At which pressure does the minimum direct gap of Ba3ZnP2O (P4/mmm) come to 0.643 eV, within 0.010 eV? Calculations with r2SCAN, run in the unnamed plane-wave code, are used to find out. Results can only be obtained for 0, 1.5, 3 and 4.5 GPa.

The first run, at 0 GPa, gives 0.829 eV.

A value above the target from the first run, taken at an end of the range, leaves only one direction open. Next in that direction is 3 GPa, with a result of 0.701 eV.

On a linear estimate from the two latest runs, the target lies near 4.4 GPa. The nearest setting is 4.5 GPa, giving 0.637 eV.

As this is within the tolerance around the target, the search ends.

Below is the full set of runs, listed in the order performed.

| pressure (GPa) | minimum direct gap (eV) |
|---|---|
| 0 | 0.829 |
| 3 | 0.701 |
| 4.5 | 0.637 |